At what share of Na replaced by Li does the lattice parameter c of NaRhO2 (R-3m) come to 15.16 Å, within 0.06 Å? This is settled by calculations with SevenNet using SevenNet-l3i5. Because runs can be performed only at 0, 33.3, 66.7 and 100 %, the discussion that follows is confined to these settings.

At 66.7 %, the initial calculation yields 14.79 Å. This value is too low, and since a single run cannot show which direction to take, a second run is made at 33.3 %, giving 15.18 Å. Since this meets the target of 15.16 Å within the tolerance, the search ended here, having required two runs in all. Between the calculated settings, exactly 15.16 Å would correspond to roughly 35.0 %.